For YN (rock salt), the width of the top valence band depends on the isotropic strain. The aim is a width of the top valence band of 2.37 eV, within 0.01 eV. We calculate it with r2SCAN in the unnamed plane-wave code. Runs are possible at -2, -1.5, -1 and 0 %, and at no other setting.

At -2 %, the starting point, the value is 2.46 eV.

The value from the first run is too high. That run used the outermost setting, so nothing lies further in that direction. We therefore turn to -1.5 %, and obtain 2.41 eV.

On a linear estimate, the target lies at about -1.10 %. The nearest setting we can use is -1 %. There the value is 2.37 eV.

This lies within the tolerance of the target, so the search ends.